We determine, through calculations with SCAN+rVV10 in VASP 6.6.1, the biaxial strain in the (001) plane at which the effective hole mass of TeO2 (P4_12_12) equals 3.225 mₑ within 0.060 mₑ. Runs were possible at 0, +1, +2 and +3 % and at no other settings, which limits the question to these points.

A first calculation at 0 % gives 2.820 mₑ. With the first run at a limit of the range and its value too low, the search could move in one direction only. It turned next to +1 %, and the result was 3.197 mₑ. This lies within the tolerance, so the search ends here.